The aim is to find the strain along [0001] under uniaxial stress at which the uniaxial stress of Al2Cu4Pt (R3m) reaches −3.25 GPa, within 0.30 GPa. Calculations with PBEsol in VASP 6.6.1 answer this. Only the settings -1.6, -0.8, +0.8 and +1.6 % were available for the runs.

The starting point is +0.8 %. It gives 1.36 GPa.

The result so far is too high. It is known that more stretching needs more tensile stress. The next run therefore uses −1.6 %. It gives −3.05 GPa. The result falls within the tolerance. In total, the search took two runs.